To locate the pressure at which BaAl4 (I4/mmm) attains a density of 3.67 g/cm³ within 0.02 g/cm³, we performed PBEsol calculations in GPAW at several settings. Runs are available at 0, 2, 4 and 6 GPa and at no other setting.

We begin at 0 GPa, where the calculation yields 3.53 g/cm³.
As the current result is too low and pressure raises the density, the search continues on the side this indicates, with 2 GPa. That run gives 3.66 g/cm³.
That is close enough to the target, so the search stops at this point, having taken two runs.